Goal: find the pressure at which the lattice parameter a of CsScTl2F6 (I4/m) reaches 6.185 Å, within 0.020 Å. Calculations with PBEsol in VASP 6.6.1 are used to answer this. Of all possible settings, only 0, 2, 4 and 8 GPa can be used in a run.

At 0 GPa, the first calculation returns 6.439 Å. Current result is too high, and pressure usually shortens the lattice parameters. That points to 2 GPa, which comes out at 6.298 Å. Fitting a straight line to the last pair of runs points to about 3.6 GPa. At 4 GPa, the nearest setting on offer, the result is 6.192 Å. Close enough to 6.185 Å. Done after three runs.